This section searches 13 crystals of space group Cmmm for a Young's modulus of 289 GPa, within 6 GPa. Calculations are done individually with MACE, using MACE-MPA-0.

Values of volume per atom for each candidate, from earlier calculations, are listed below.

| candidate | volume per atom (Å³) |
|---|---|
| CoNiCu2 | 11.5 |
| HfNbO4 | 12.6 |
| MnFe2Ni5 | 11.3 |
| Co2NiRu | 11.9 |
| ScNi2Pt3 | 15.8 |
| ScNbO4 | 12.3 |
| Hf2SiGeO8 | 10.7 |
| ScTi3C4 | 10.8 |
| Co3Ru | 11.8 |
| Hf3WO8 | 12.7 |
| AlMo | 15.3 |
| Ge3PbO8 | 10.9 |
| ZrAlInNi2 | 16.2 |

The selection uses a trend from earlier results for crystals of space group Cmmm: where the volume per atom is larger, the Young's modulus is mostly lower.

For CoNiCu2, the first candidate, the calculated Young's modulus is 178 GPa. Below target. Next is Hf2SiGeO8, with a smaller volume per atom (10.7 Å³). Result: 293 GPa. The crystal therefore matches the target, and no further candidates are needed.